I need the pressure at which CoRh (P4/mmm) has a density of 10.92 g/cm³, with a tolerance of 0.03 g/cm³. To find it I ran PBE calculations in Quantum ESPRESSO at several settings. The settings open to me are 0, 3, 6 and 12 GPa. Nothing in between can be run.

A first calculation at 0 GPa yields 10.64 g/cm³. Status: the value is too low. From physics, pressure raises the density. I therefore ran 3 GPa next, which returned 10.79 g/cm³. A linear estimate from the last two points puts the target near 5.6 GPa. I ran the closest setting, 6 GPa, and got 10.91 g/cm³. This is close enough to the target of 10.92 g/cm³, and the search ends after three runs.